### Matching a wanted transverse speed of sound across crystals that contain zirconium

The search covers 14 crystals that contain zirconium and looks for a transverse speed of sound of 5.045 km/s, allowing 0.100 km/s. Candidates are calculated singly with PBEsol, using the unnamed plane-wave code.

For all candidates the mean atomic mass is known in advance, as the following table shows.

```
candidate	structure	mean atomic mass (u)
ZrTiO2	P321	42.8
ZrHfGe2O8	C2/m	45.2
Zr2NbC2N	P-3m1	52.2
ZrNiGe	P6_3mc	74.2
Zr3C2	P-3m1	59.5
ZrTiCu	P4/nmm	67.5
ZrNb3Al2C2	P3m1	56.0
Ba2ZrRuO6	Fm-3m	56.3
Zr3HfSi8	Cm	56.4
Ce3ZrO8	C2/m	53.3
ZrTiSnPbO6	R3m	56.1
Ce3ZrO8	P4/mmm	53.3
Zr3AlIn2	P4/mmm	88.4
Zr2VCN2	P3m1	45.6
```

Since, among crystals that contain zirconium, the transverse speed of sound has mostly been lower where the mean atomic mass is higher, the workflow takes this into account when choosing the next candidate.

Starting the search, ZrNiGe is calculated first and gives 3.379 km/s. Since the result lies below the target, a crystal with a lower mean atomic mass is taken next: Zr2NbC2N, at 52.2 u, which gives 5.057 km/s. Since the result lies within the tolerance around the target of 5.045 km/s, this crystal is the one sought, and the search is complete.